Locating the thickness of a film with (110) faces at which ZnSe (zinc blende) reaches a target electron affinity

For ZnSe (zinc blende), we vary the thickness of a film with (110) faces until the electron affinity matches 3.583 eV within 0.010 eV. All runs use HSE06 in VASP 6.6.1. The crystal structures come from a prior relaxation with PBE. The available settings are limited to 6.1, 8.1, 10.1 and 12.2 Å.

We start at 6.1 Å and obtain 3.424 eV. The result at the extreme setting lies below the target, which leaves settings on a single side. Of these, 10.1 Å is the next to run, and it returns 3.583 eV. The result meets the target of 3.583 eV within the tolerance, so the search stops after two runs.